Task: find which of 11 crystals of space group Cmm2 has a transverse speed of sound of 2.94 km/s, within 0.10 km/s. Transverse speed of sound is calculated one candidate at a time with SevenNet-0+D3(BJ) in SevenNet. The table gives the known mean atomic mass of every candidate.

| candidate | mean atomic mass (u) |
|---|---|
| ZnGa2Se2S2 | 61.0 |
| Hf2GeSnO8 | 56.4 |
| Zr2SiSnO8 | 38.1 |
| Hf2SiSnO8 | 52.6 |
| SiSnPb2O8 | 57.4 |
| Sc2ZnSe2S2 | 53.9 |
| Zn2BeCdTe2Se2 | 83.2 |
| ZnAl2Se2S2 | 48.8 |
| Ti2SiSnO8 | 30.9 |
| Zn2CdHgTe2Se2 | 107.1 |
| ZnIn2Se2S2 | 73.9 |

In earlier results for crystals of space group Cmm2, the mean atomic mass and the transverse speed of sound mostly move in opposite directions. A candidate with a higher mean atomic mass is therefore expected to have a lower transverse speed of sound. Ti2SiSnO8 is calculated first and gives 4.61 km/s. ZnGa2Se2S2 follows, chosen for its higher mean atomic mass of 61.0 u. Result: 2.24 km/s. Estimating linearly, the target corresponds to a mean atomic mass of about 52.1 u. Hf2SiSnO8, at 52.6 u, is run next and gives 3.65 km/s. The last two results, joined by a straight line, point to a mean atomic mass of about 56.8 u. Next is Hf2GeSnO8 (56.4 u): 3.44 km/s. To bring the value down, SiSnPb2O8 (mean atomic mass 57.4 u, so higher) is tried: 2.96 km/s. The result lies within the tolerance, so the search stops at this crystal.